The aim is to find, among 11 films that contain platinum, one with a surface energy of 0.8 J/m², to within 0.1 J/m². The surface energy is calculated with EAM in LAMMPS 22 Jul 2025, one candidate at a time.

Below is the mean nearest-neighbour distance of each candidate, taken from earlier calculations.

| candidate | crystal structure | film | mean nearest-neighbour distance (Å) |
|---|---|---|---|
| AuPt(110) | P4/mmm | 11.9 Å | 2.788 |
| AgAu2Pt3(010) | Amm2 | 5.5 Å | 2.625 |
| FePt(110) | P4/mmm | 5.7 Å | 2.570 |
| Co3Ni2Pt(001) | I4_1/amd | 5.3 Å | 2.536 |
| Co2NiPt3(100) | C2/m | 13.1 Å | 2.573 |
| AuPt3(001) | C2/c | 9.1 Å | 2.756 |
| CoNiPdPt(110) | P4mm | 5.6 Å | 2.559 |
| Pt2Mo(001) | Immm | 12.4 Å | 2.684 |
| CoPt(10-10) | R-3m | 6.2 Å | 2.521 |
| CuAu2Pt3(100) | C2/m | 4.2 Å | 2.589 |
| Co2Ni2Pt(11-20) | R3m | 3.9 Å | 2.474 |

Among films that contain platinum, a larger mean nearest-neighbour distance has mostly gone with a lower surface energy in earlier results. The choice follows this. The search starts with AgAu2Pt3(010), which gives 1.7 J/m². Above target. Next is AuPt(110), whose mean nearest-neighbour distance is larger, at 2.788 Å. It returns 0.8 J/m². This crystal is the one sought, and the search ends.